Calculations with PBEsol in VASP were used to find the biaxial strain in the (001) plane at which the mean nearest-neighbour distance of MgSc4ZnSe8 (F-43m) is 2.5502 Å, within 0.0004 Å. Only -0.5, 0, +0.5 and +1 % can be run, and nothing in between.

At 0 % the result is 2.5476 Å. Current result: too low. Stretching a crystal usually moves its atoms apart, so the correction points one way, and +1 % is the next run. It gives 2.5528 Å.

Fitting a line through the last two results puts the target near +0.50 %. I ran the nearest setting, +0.5 %: 2.5501 Å. That is close enough to 2.5502 Å to be within the tolerance, so no further runs are needed.

Each run mentioned above is listed below, in the order it was performed.

\begin{tabular}{lr}
\hline
strain (\%) & mean nearest-neighbour distance (Å) \\
\hline
0 & 2.5476 \\
1 & 2.5528 \\
0.5 & 2.5501 \\
\hline
\end{tabular}